### Search among crystals of space group Cm that contain phosphorus for a given bulk modulus

The aim was to find which of 14 crystals of space group Cm that contain phosphorus had a bulk modulus of 65.03 GPa, within 1.00 GPa. The bulk modulus was calculated with MACE-MPA-0+D3(BJ) in MACE 0.3.16, one candidate at a time.

Earlier calculations had already given the mean nearest-neighbour distance of every candidate. These values were as follows.

| candidate | mean nearest-neighbour distance (Å) |
|---|---|
| Al3Ga2InAs5P | 2.43 |
| Ga6Sb3As2P | 2.48 |
| Ga3In3Sb4AsP | 2.57 |
| Ga6SbAsP4 | 2.39 |
| Al2GaAs2P | 2.39 |
| In6SbAsP4 | 2.58 |
| Al6Sb5P | 2.53 |
| Al3In3Sb3As2P | 2.55 |
| Ga3SbAsP | 2.43 |
| In3AsPN | 2.32 |
| Zn3In3As2PTe3 | 2.50 |
| Al6GaP7 | 2.36 |
| Al6SbAs3P2 | 2.41 |
| In7As2P3N2 | 2.40 |

For crystals of space group Cm that contain phosphorus, earlier results showed that the bulk modulus was mostly lower where the mean nearest-neighbour distance was larger. The search made use of this.

Calculation began with Ga3In3Sb4AsP, whose bulk modulus came out at 52.39 GPa. A result that low called for a smaller mean nearest-neighbour distance. The next candidate, Zn3In3As2PTe3, with a mean nearest-neighbour distance of 2.50 Å, gave 58.29 GPa. A linear estimate through the last two results suggested a mean nearest-neighbour distance near 2.42 Å. The nearest remaining candidate, Al6SbAs3P2 at 2.41 Å, yielded 87.96 GPa. A straight line through the last two results put the target at a mean nearest-neighbour distance of about 2.48 Å. Of the remaining candidates, Ga6Sb3As2P (2.48 Å) came nearest and gave 64.64 GPa. Ga6Sb3As2P gave 64.64 GPa, which met the target of 65.03 GPa, and the search ended after four runs.